Adjusting pressure to reach a set density of states near the Fermi level in TaRu2W (Pmmm)

At which pressure would the density of states near the Fermi level of TaRu2W (Pmmm) come to 1.01 states/eV per atom, within 0.01 states/eV per atom? This was determined by AM05 calculations in Elk. Structural relaxation had been done earlier with PBEsol, and those structures were used as input. The set of settings at which runs could be made was restricted to 0, 5, 10, 15 and 20 GPa.

The first run, at 5 GPa, gave 1.03 states/eV per atom. The value was above the target. Since one run gave no direction, a second run followed at 0 GPa, giving 1.05 states/eV per atom. The last two runs, joined by a straight line, pointed to about 10.0 GPa. At 10 GPa, the closest available setting, the result was 1.01 states/eV per atom. The tolerance was met at this point, and the search ended.